**Matching a prescribed Young's modulus within a set of crystals that contain oxygen**

The question is which of 11 crystals that contain oxygen has a Young's modulus of 224.13 GPa, within 10.00 GPa. I calculate the Young's modulus for one candidate at a time with PBEsol in VASP 6.6.1. From earlier calculations I already have the volume per atom for every candidate:

| candidate | structure | volume per atom (Å³) |
|---|---|---|
| AlGaIn2O6 | R-3 | 10.5 |
| WSi2O6 | C222 | 15.3 |
| LaNbGe2O8 | I-4m2 | 12.6 |
| NaLi2Co3O6 | C2/m | 8.4 |
| TiO | NiAs type | 9.4 |
| Al2O3 | R-3c | 8.6 |
| Ti2SnPbO6 | P4mm | 13.0 |
| LuAlIn2O6 | R3 | 11.6 |
| Ba2ZrO4 | I4/mmm | 16.8 |
| Sr4TeO3 | Pm-3m | 23.2 |
| CaAlPO | P6_3mc | 17.3 |

I guide the choice by a trend seen in earlier results for crystals that contain oxygen: those with a larger volume per atom mostly have a lower Young's modulus.

For the first candidate, Ba2ZrO4, the result is 153.86 GPa.

Since the result falls short of the target, I choose Ti2SnPbO6, with a smaller volume per atom of 13.0 Å³. It yields 100.74 GPa.

The result for Ti2SnPbO6 went against the expected direction, so the volume per atom is not all that matters. I carry on with the search. With the result below the target, I go to a smaller volume per atom and calculate NaLi2Co3O6 (8.4 Å³). It gives 228.33 GPa.

With this crystal the target is met, and I end the search after three runs.